To pin down the pressure at which LiBr (wurtzite) had a lattice parameter a of 4.05 Å, within 0.01 Å, a series of PBEsol runs was made in Quantum ESPRESSO. Only a fixed set of settings was available for the simulations: 0, 1.5, 3 and 4.5 GPa.

The search began at 4.5 GPa, which gave 3.94 Å. The value so far was too low. Since pressure usually shortens the lattice parameters, the next run used 3 GPa, which gave 3.99 Å.

The last two runs, joined by a straight line, pointed to roughly 1.2 GPa. At 1.5 GPa, the closest setting on offer, the result was 4.05 Å. With that, the target of 4.05 Å was met, and the search stopped.

The table below lists every run described above, in the order in which it was made.

| pressure (GPa) | a (Å) |
|---|---|
| 4.5 | 3.94 |
| 3 | 3.99 |
| 1.5 | 4.05 |